**Target density of TiC (rock salt) by varying the share of Ti replaced by Hf**

Using UPET and PET-OMAD-S, we sought the share of Ti replaced by Hf at which the density of TiC (rock salt) comes to 7.013 g/cm³, with a tolerance of 0.400 g/cm³. The possible settings are 0, 25, 50, 75 and 100 %, and no others.

Starting at 0 %, we obtain 5.026 g/cm³.

Since the first run was already at an end of the range and came out too low, all remaining settings lie on one side. 25 % is next and gives 7.254 g/cm³. That is within tolerance, so no further run is needed. The search took two runs.